**Screening crystals that contain aluminium for a target density**

We search 13 crystals that contain aluminium for one with a density of 7.922 g/cm³ within 0.300 g/cm³, calculating density with PBEsol+D3(BJ)+ATM in GPAW for one candidate at a time.

The candidates and their known mean atomic mass:

```
candidate         structure  mean atomic mass (u)
AlRh              CsCl type                 64.95
Al2Cu          antifluorite                 39.17
Ti3Al                 P-6m2                 42.65
TiAl3            Cu3Au type                 32.20
Al2Pt          antifluorite                 83.01
AlCu              CsCl type                 45.26
AlPt              CsCl type                111.03
KAlO3      cubic perovskite                 22.82
AlCu3            Cu3Au type                 54.41
Al3Cu2                P-3m1                 41.61
AlAu              CsCl type                111.98
Al2Cu                I4/mcm                 39.17
Ti3Al                 Fm-3m                 42.65
```

The selection is guided by earlier results for crystals that contain aluminium: in these, mean atomic mass and density mostly increase together.

The first calculation, for Ti3Al (Fm-3m), yields 4.557 g/cm³. The last value lies below the target. Moving to a higher mean atomic mass, AlRh (64.95 u) is calculated, and 8.334 g/cm³ is obtained. Assuming a straight line through the last two results, the target lies at a mean atomic mass of about 62.52 u. AlCu3 (54.41 u) is closest and yields 7.722 g/cm³. The crystal therefore matches the target of 7.922 g/cm³ within tolerance, after three runs.